This search goes through 11 crystals of space group C2 for a band gap of 2.15 eV, within 0.10 eV. MS2 calculations in GPAW treat one candidate at a time. Structures had been relaxed with PBE before these calculations. Each candidate's mean atomic mass, known beforehand, is given below.

| candidate | mean atomic mass (u) |
|---|---|
| Al7As4P3 | 41.53 |
| TiGe2O6 | 32.12 |
| Al2AsP | 39.96 |
| SiCO4 | 17.35 |
| SnSiO4 | 35.13 |
| Li2TaNbO6 | 38.37 |
| In2AsP | 83.88 |
| TiWBi2O8 | 64.80 |
| Ga2AsP | 61.34 |
| TiMoBi2O8 | 57.48 |
| LiAlSiGeO6 | 23.06 |

For crystals of space group C2, earlier results link a higher mean atomic mass to a smaller band gap in most cases, which helps pick the next candidate.

SiCO4 comes first. Its band gap is 6.69 eV. The result exceeds the target, so a crystal with a higher mean atomic mass follows. TiWBi2O8, with 64.80 u, gives 2.14 eV. The result lies within the tolerance, so this is the crystal being sought.